For SiO2 (rutile), we seek the strain along [001] under uniaxial stress at which the minimum direct gap comes to 7.55 eV within 0.04 eV, using HSE06@PBE calculations in GPAW. All structures were first relaxed with PBE and then used for these calculations. Calculations are available only at -3, -1.5, 0, +1.5 and +3 %, so the answer must be chosen from these settings.

At 0 %, the starting point, the result is 7.16 eV.

This is too low, and one run does not show which way to go, so a second run follows at +1.5 %. It gives 6.95 eV.

A linear estimate places the target at about -2.8 %. At -3 %, the nearest available setting, the result is 7.56 eV.

This meets the target of 7.55 eV within the tolerance, and no further runs are needed.